### Search over biaxial strain in the (0001) plane for a wanted volume per atom of Mg4Zn3O7 (R3m)

What biaxial strain in the (0001) plane brings the volume per atom of Mg4Zn3O7 (R3m) to 9.675 Å³, within 0.010 Å³? This was settled by calculations with PET-OMat-S+D3(BJ), using UPET. Calculations are restricted to the settings -0.5, 0, +0.5 and +1 %, and no others can be run.

A value of 9.742 Å³ was obtained from the first run, at +1 %. So far the value is too high. The next setting, 0 %, was picked on the side indicated by the fact that stretching a crystal usually gives it more volume, and it gave 9.610 Å³. By a linear estimate through the last two runs, about +0.49 % would be needed. At +0.5 %, the nearest setting available, 9.675 Å³ was obtained. This agrees with the target of 9.675 Å³ within the tolerance. In total, three runs were made.